Target: a density of 3.21 g/cm³ for SiC (P6_3mc), within 0.01 g/cm³. The setting to vary is the biaxial strain in the (0001) plane. All runs use MACE-MPA-0 in MACE 0.3.16. The search is limited to -2, -1, 0, +1 and +2 %. Runs cannot be made at any other setting.

The search starts at 0 %. The result is 3.15 g/cm³. So far the result is too low. Since stretching a crystal usually lowers its density, the search moves to −2 %. That run gives 3.27 g/cm³.

The last two runs suggest, on a straight line, a setting of about −1.0 %. The nearest available one is −1 %. At −1 %, the value is 3.21 g/cm³. This is within the tolerance. The search ends.